**Searching crystals of space group R-3m for a target volume per atom**

Here the question is which of 13 crystals of space group R-3m gives a volume per atom of 10.58 Å³. A deviation of 0.70 Å³ is allowed. The volume per atom is calculated candidate by candidate, using PBEsol in SIESTA. No calculation is needed for the mean atomic mass. It is known for every candidate, as listed.

| candidate | mean atomic mass (u) |
|---|---|
| LaNi2Si | 71.1 |
| Sb | 121.8 |
| LuYCu6 | 80.6 |
| MnO | 35.5 |
| TiW3 | 149.8 |
| Ag4Te3 | 116.3 |
| Zr4HfC2O3 | 61.5 |
| AgHF2 | 36.7 |
| Ta2N | 125.3 |
| ZrCrN2 | 42.8 |
| MgZn3O4 | 35.6 |
| AgSbTe2 | 121.2 |
| ZrHf6C7 | 89.0 |

Among crystals of space group R-3m, a higher mean atomic mass mostly goes with a larger volume per atom. Earlier results show this. We use it to pick the next candidate.

First comes ZrHf6C7. Its result is 12.35 Å³.

The value is too high. The next crystal, LuYCu6, has a lower mean atomic mass: 80.6 u. It gives 15.90 Å³.

The result for LuYCu6 moved away from the target. This goes against the rule of thumb. So the mean atomic mass is not all that counts. The search goes on. A crystal with a lower mean atomic mass is required because the result lies above the target. ZrCrN2, with a mean atomic mass of 42.8 u, is calculated next and gives 10.09 Å³.

The value lies within the tolerance. The crystal we wanted has been found.